Which of 12 crystals that contain beryllium has an elastic constant C44 of 14.91 GPa, to within 2.00 GPa? Calculations with PBE in GPAW, one candidate at a time, answer this. The mean nearest-neighbour distance of each candidate is already known from earlier calculations and is listed below.

```
candidate    structure  mean nearest-neighbour distance (Å)
ZnBeHgTe3         P3m1                                2.596
MgZnBeTe3         P3m1                                2.586
BeSe          wurtzite                                2.243
BeInP           P4/nmm                                2.496
BeSe       zinc blende                                2.246
BeS           wurtzite                                2.114
BeSnAs2            R3m                                2.410
ZrBe5           P6/mmm                                2.253
BeTe          wurtzite                                2.449
ZnBeS2            P3m1                                2.179
BeGeAs2          I-42d                                2.320
ZnBeCdTe3         P3m1                                2.593
```

In earlier work on crystals that contain beryllium, the elastic constant C44 has generally been lower where the mean nearest-neighbour distance is larger, so we pick candidates with that in mind.

We start with BeSnAs2, which gives 33.12 GPa. Too high, then, so we look for a larger mean nearest-neighbour distance and pick BeInP (2.496 Å). The result is 16.04 GPa. The calculation for BeInP gives 16.04 GPa, which meets the target, so the search ends here after two runs.